I want the biaxial strain in the (100) plane that brings the mean nearest-neighbour distance of Cu2ZnSnSe4 (I-4) to 2.4182 Å, within 0.0004 Å, and I find it through PBEsol calculations in VASP. In this workflow I am limited to the settings -0.5, 0, +0.5 and +1 %.

The run at 0 % comes first and gives 2.4212 Å.

The value so far is too high. Since stretching a crystal usually moves its atoms apart, I moved to -0.5 %, which gave 2.4183 Å. With that, the target is met and no further runs are needed.